Here we look for a strain along [100] under uniaxial stress that brings the transverse strain of PbCl2 (Pnma) to -0.24 %. The tolerance is 0.04 %. The runs use r2SCAN in the unnamed plane-wave code. Pick from -1.6, -0.8, +0.8 and +1.6 %. Those are the only settings we can run.

The first run, at +1.6 %, gives -0.43 %. With the value too low, we look to what we know: a crystal that is stretched in one direction usually shrinks across it. This points to +0.8 %, which gives -0.21 %. The search ends here, after two runs, since this result meets the target within the tolerance. Between the runs, interpolation gives about +0.909 % for exactly -0.24 %.